At which thickness of a film with (010) faces does the surface energy of Nb2Cr2CN (P2_1/m) come to 2.611 J/m², to within 0.005 J/m²? This is answered here by MACE-MPA-0 calculations using MACE. Only the settings 4.6, 6.1, 7.6 and 9.1 Å can be used for runs.

The search is begun at 6.1 Å, where 2.655 J/m² is found.

Too high a value is obtained, and with one run alone the direction cannot be judged. A second run at 7.6 Å gives 2.608 J/m². The target of 2.611 J/m² is thus reached within the tolerance, and the search ends here.